The question considered here is which of 9 crystals that contain vanadium reaches a refractive index of 1.80 to within 0.02. Calculations in VASP with PBEsol address it, candidate by candidate.

The following table lists the minimum direct gap of the candidates, taken from earlier calculations.

```
candidate,structure,minimum direct gap (eV)
VInO4,I4_1/a,1.68
V2ZnO6,C2,2.52
VAlO4,Cmcm,3.11
LaLuV2O8,I-4m2,2.93
YV2AlO8,I-4,2.06
VInO4,I4_1/amd,2.53
Li3VO4,Pmn2_1,4.07
YV2BiO8,I-4m2,3.01
BiVO4,P4/nbm,1.37
```

As earlier results for crystals that contain vanadium show, those with a larger minimum direct gap mostly have a lower refractive index, and this relationship informs the order in which candidates are examined. For YV2AlO8, the first crystal considered, the refractive index comes out as 2.39. This value is too high, so a crystal with a larger minimum direct gap is considered next: Li3VO4, whose minimum direct gap is 4.07 eV. It gives 1.80. This crystal is therefore the one that was sought, and the search ends after two runs.